At which strain along [001] under uniaxial stress does the minimum direct gap of Cd5SeS4 (Imm2) come to 1.147 eV, within 0.003 eV? Calculations with PBE in SIESTA are used to answer this. All calculations start from structures previously relaxed with PBEsol. Runs are possible at -2.4, -1.2, 0, +1.2 and +2.4 % only, so the answer has to be one of these settings.

With the setting at 0 %, the first result is 1.116 eV.

Since the value is below the target and a single run gives no direction, a second run follows at −1.2 %, giving 1.145 eV.

With this value inside the tolerance, the search stops after two runs.